Calculations with r2SCAN+D4 in the unnamed code were used to find the pressure at which the band gap of H4CSN2 (Pnma) came to 3.35 eV, to within 0.02 eV. Runs were available for 0, 1.5, 3 and 4.5 GPa, and only for these.

The run at 0 GPa came first and yielded 3.70 eV.

The first run used a setting at one end of the range and gave a value that was too high. The search therefore moved to the only side left and tried 1.5 GPa, which gave 3.55 eV.

A straight line through the last two runs reached the target at about 3.5 GPa. The nearest available setting was 3 GPa, which gave 3.44 eV.

A linear estimate from the last two runs put the target at about 4.2 GPa. The run was made at 4.5 GPa, the closest setting available, and gave 3.35 eV.

Since this met the target within the tolerance, the search was complete after four runs.